### Selecting one of the crystals that contain sulfur by its effective hole mass

An effective hole mass of 1.274 mₑ, within 0.030 mₑ, is sought among 13 crystals that contain sulfur. Candidates are calculated one after another with optB88-vdW in SIESTA. Before the calculations, all structures were relaxed with PBE+D3(BJ).

Earlier calculations provide the band gap of all candidates. They are collected in the table below.

| candidate | structure | band gap (eV) |
|---|---|---|
| Hf2SeS3 | P3m1 | 0.534 |
| AlGaSeS | P3m1 | 1.296 |
| W4S3O5 | Cm | 1.054 |
| Cu2WSe2S2 | Cmm2 | 0.919 |
| CuH4C5SN3 | P2_1 | 1.312 |
| Sn4SeS7 | Pm | 0.997 |
| W3MoSe2S6 | Cm | 0.802 |
| SbAsSeSI2 | Pm | 1.191 |
| As2SeSI2 | Pmn2_1 | 1.077 |
| BiSbTe2S | R3m | 0.545 |
| Al4TeSeS2 | P3m1 | 0.514 |
| In3Se2S | Cm | 0.439 |
| Hf4Se5S3 | Cm | 0.418 |

Among crystals that contain sulfur, a larger band gap mostly goes with a larger effective hole mass, according to earlier results. The search made use of this.

W4S3O5 is calculated first. Its effective hole mass comes out as 0.609 mₑ. This lies below the target. A larger band gap is needed. CuH4C5SN3 has 1.312 eV and gives 1.264 mₑ. This crystal is therefore the one sought.